Among 10 crystals that contain nitrogen, I searched for the one whose band gap is 2.9 eV, with a tolerance of 0.1 eV. I calculated the band gap for each candidate in turn using LDA in VASP 6.6.1. For every candidate the mean atomic mass was known beforehand, as shown in the table.

```json
[
  {"candidate": "YInN2 (I4_1/amd)", "mean atomic mass (u)": 57.94},
  {"candidate": "HfTiN2 (R-3m)", "mean atomic mass (u)": 63.59},
  {"candidate": "MgTiN2 (I-42d)", "mean atomic mass (u)": 25.05},
  {"candidate": "MgSiN2 (P-6m2)", "mean atomic mass (u)": 20.10},
  {"candidate": "ZrN (rock salt)", "mean atomic mass (u)": 52.62},
  {"candidate": "Sc2GaN3 (Immm)", "mean atomic mass (u)": 33.61},
  {"candidate": "AlBN2 (Cm)", "mean atomic mass (u)": 16.45},
  {"candidate": "AlIn3N4 (P3m1)", "mean atomic mass (u)": 53.43},
  {"candidate": "AlIn2N3 (P-3m1)", "mean atomic mass (u)": 49.77},
  {"candidate": "HfNbN2 (P3m1)", "mean atomic mass (u)": 74.85}
]
```

Since earlier results for crystals that contain nitrogen show that a higher mean atomic mass mostly means a smaller band gap, I used the mean atomic mass to decide where to look next. I started with AlIn3N4, which gave 0.3 eV. Since the result was below the target, I moved to a lower mean atomic mass and tried AlBN2 (16.45 u), which gave 2.9 eV. This crystal is the one I was looking for, so the search ended there.